Selection by electron affinity among films that contain sulfur

PBE calculations in SIESTA are used to identify, among 12 films that contain sulfur, a crystal whose electron affinity equals 4.21 eV within 0.05 eV. One candidate is calculated at a time.

Earlier calculations provide the band gap of every candidate, and these values are collected below.

```
candidate,crystal structure,film,band gap (eV)
NaSbSeS(11-20),R3m,6.1 Å,0.73
Y2Se2S(11-20),P-6m2,6.6 Å,0.23
MgZn3Te2S2(11-20),P3m1,6.3 Å,2.34
In2CS(11-20),R3m,5.8 Å,0.42
MgZn2CdS4(11-20),P3m1,7.9 Å,2.62
Nb2S5(100),C2,15.6 Å,0.67
CaS(001),rock salt,8.5 Å,2.57
Ag2S(010),Cmcm,11.1 Å,1.56
Be3CdTe2S2(11-20),R3m,5.9 Å,1.44
Cd4Se3S(010),Cm,4.3 Å,2.44
Bi2SO2(101),I4/mmm,7.4 Å,1.82
Sn2SeS(100),Pmn2_1,6.2 Å,0.81
```

Among films that contain sulfur, a smaller electron affinity has mostly been found together with a larger band gap in earlier work. The selection is guided accordingly.

1. The first candidate, Nb2S5(100), yields an electron affinity of 5.46 eV.
2. Since this result is too high, a crystal with a larger band gap is selected next: Bi2SO2(101), with 1.82 eV, which gives 2.91 eV.
3. A straight line through the last two results places the target at a band gap of about 1.23 eV. Of the remaining candidates, Be3CdTe2S2(11-20) (1.44 eV) lies closest and gives 4.08 eV.
4. Since this result is too low, a crystal with a smaller band gap is selected next: Sn2SeS(100), with 0.81 eV, which gives 4.19 eV.

The target of 4.21 eV is thus met by this crystal, and no further candidates were examined.